Using VASP with PBEsol, we locate the share of W replaced by Ta at which W (bcc) reaches a bulk modulus of 330 GPa to within 6 GPa. The available settings are limited to 0, 25, 50, 75 and 100 %.

Our starting point is 75 %, with a result of 235 GPa. The value falls short of the target. To find the direction, we run a second calculation at 50 %, which gives 265 GPa. We extend the step to 25 %, since the last change is in the right direction but insufficient. The result is 297 GPa. A further step in the same direction, to 0 %, gives 326 GPa. The result meets the target of 330 GPa within the tolerance, so the search stops after four runs.